## A search among crystals of space group I422 that contain fluorine for a given lattice parameter a

We look among 13 crystals of space group I422 that contain fluorine for one with a lattice parameter a of 5.278 Å, within 0.010 Å. The lattice parameter a is calculated for one candidate at a time, with PBE+U in VASP 6.6.1.

For each candidate, the known mean atomic mass is given below.

```
candidate,mean atomic mass (u)
LiYMn2F8,29.81
CaFe2F8,27.61
CaNi2F8,28.13
NaNi2BiF8,41.78
BaFe2F8,36.45
LiLaNi2F8,34.60
KLuMn2F8,39.66
LiLaMn2F8,33.98
NaYNi2F8,31.77
Fe2PbF8,42.81
MgFe2F8,26.18
NaGdCu2F8,38.28
SrFe2F8,31.94
```

For crystals of space group I422 that contain fluorine, mean atomic mass and lattice parameter a mostly rise together in earlier results. A higher mean atomic mass therefore suggests a larger lattice parameter a.

1. We start with MgFe2F8. It gives 5.072 Å.
2. Since the value is too low, we try LiLaMn2F8. Its mean atomic mass of 33.98 u is higher. The result is 5.428 Å.
3. Linear estimate: a mean atomic mass of about 30.69 u. Nearest remaining candidate: LiYMn2F8, at 29.81 u. Result: 5.281 Å.

This crystal is the one sought, and the search stops.